The question is which biaxial strain in the (001) plane gives AlSb (zinc blende) a volume per atom of 29.395 Å³, to within 0.020 Å³. I answered it with PBEsol calculations in GPAW 26.7.0. Runs are only available at 0, +0.5, +1 and +1.5 %.

First run at +0.5 %, result 29.251 Å³.

The value is too low, and since stretching a crystal usually gives it more volume, the next run uses +1 %. It gives 29.392 Å³. This is within the tolerance, and the search is done.